# Finding a crystal with a given lattice parameter a among crystals of the NiAs type

Which of 14 crystals of the NiAs type has a lattice parameter a of 3.994 Å, within 0.050 Å? We calculated the lattice parameter a one candidate at a time with LDA in CP2K. We already had the mean atomic mass of each candidate, listed here.

| candidate | mean atomic mass (u) |
|---|---|
| MnTe | 91 |
| MoC | 54 |
| CoSe | 69 |
| ScTe | 86 |
| BN | 12 |
| NiGe | 66 |
| MoP | 63 |
| NiBi | 134 |
| MgS | 28 |
| CoAs | 67 |
| ZrGe | 82 |
| TiAs | 61 |
| CrSb | 87 |
| SiGe | 50 |

For crystals of the NiAs type, earlier results show a larger lattice parameter a mostly where the mean atomic mass is higher, so this trend guides the search.

We started with MgS, which gives 3.620 Å.

The value is below the target, and the next candidate therefore has a higher mean atomic mass. For MoC, with 54 u, the result is 2.876 Å.

The outcome for MoC runs against the rule of thumb, showing that the mean atomic mass does not account for everything. The search continued. Since the result is too low, we chose MnTe, whose mean atomic mass is higher at 91 u, and obtained 3.992 Å.

This is within the tolerance, so the crystal sought has been found after three runs.